For NbWAsP3 (Cm), the pressure that gives a lattice parameter c of 7.5248 Å, within 0.0080 Å, is sought with PBEsol calculations in CP2K 2026.2. Available settings for runs: 0, 4, 8 and 16 GPa, and none in between.

The first run, at 0 GPa, gives 7.5679 Å. It is known that pressure usually shortens the lattice parameters. With the current value too high, the next setting is 4 GPa, giving 7.5219 Å. That meets the target of 7.5248 Å within tolerance. The search stops here, after two runs. By interpolation, about 3.75 GPa would give exactly 7.5248 Å.